The strain along [100] under uniaxial stress is varied until the density of Ta2W2CN3 (Imm2) equals 14.88 g/cm³ to within 0.01 g/cm³. Each run is a calculation with SevenNet-0 in SevenNet 0.13.0. Calculations are available only at the following settings: -1.2, 0, +1.2 and +2.4 %.

An initial calculation at -1.2 % yields 15.11 g/cm³.

The present value is too high. As stretching a crystal usually lowers its density, the appropriate next setting is 0 %. The calculation at this setting gives 15.03 g/cm³.

From the last two points, a linear estimate puts the target at roughly +2.2 %. Using +2.4 %, the nearest available setting, the calculation gives 14.88 g/cm³.

As this lies within the tolerance, the search terminates here.

A complete record of the runs described above, in the order of execution, is given below.

```
strain (%)  density (g/cm³)
-1.2                  15.11
0                     15.03
2.4                   14.88
```